Volume per atom of K2SiF6 (Fm-3m) as a function of biaxial strain in the (001) plane

For K2SiF6 (Fm-3m), the biaxial strain in the (001) plane is varied until the volume per atom is within 0.030 Å³ of 16.140 Å³. All runs use PBE in the unnamed plane-wave code. Calculations are available only at 0, +1, +2 and +3 %.

A first calculation at +1 % gives 15.969 Å³. Value so far: too low. Physically, stretching a crystal usually gives it more volume. The search therefore moves to +2 %, with the result 16.154 Å³. That lies within the tolerance, so no further runs are made.